Choosing the number of layers for WSe2 (P6_3/mmc) to reach a set minimum direct gap

For WSe2 (P6_3/mmc), the aim is a minimum direct gap of 1.693 eV within 0.005 eV. The number of layers is varied, and each setting is calculated with LDA in GPAW. Only the settings 1, 2, 3 and 4 layers were available for the runs.

The initial setting is 1 layer, and it gives 1.753 eV. With the first run at the extreme setting and its value too high, there is no room to move outward. The search proceeds with 2 layers and obtains 1.692 eV. This is within the tolerance, and the search ends with two runs in total.